Which of 12 crystals of space group R-3m has a band gap of 4.81 eV, within 0.20 eV? The band gap is calculated for one candidate at a time with MS2 in GPAW 26.7.0. Before these calculations, the crystal structures had been relaxed with PBEsol.

Below, the mean atomic mass is listed for each candidate. These values are already known.

| candidate | mean atomic mass (u) |
|---|---|
| AlGa | 48 |
| In | 115 |
| LiAlO2 | 16 |
| GaCuO2 | 41 |
| Sr2NCl | 56 |
| In2AsP | 84 |
| BeSnSe2 | 71 |
| Ta2AlC | 100 |
| RbScO2 | 41 |
| MgSiN2 | 20 |
| CuScO2 | 35 |
| NaYSe2 | 67 |

Previous work on crystals of space group R-3m shows that their mean atomic masses and band gaps mostly move in opposite directions, which guides the selection.

We begin with NaYSe2. Its band gap comes out as 2.18 eV. The last value is too low. A lower mean atomic mass points to CuScO2, at 35 u, which gives 2.21 eV. This is too low, so a crystal with a lower mean atomic mass is next: LiAlO2, with 16 u. It gives 6.95 eV. A straight line through the last two results puts the target at a mean atomic mass of about 25 u. Of the remaining candidates, MgSiN2 comes nearest, with 20 u, and it gives 4.89 eV. Its value matches the target of 4.81 eV within the tolerance, so this is the crystal the search looked for.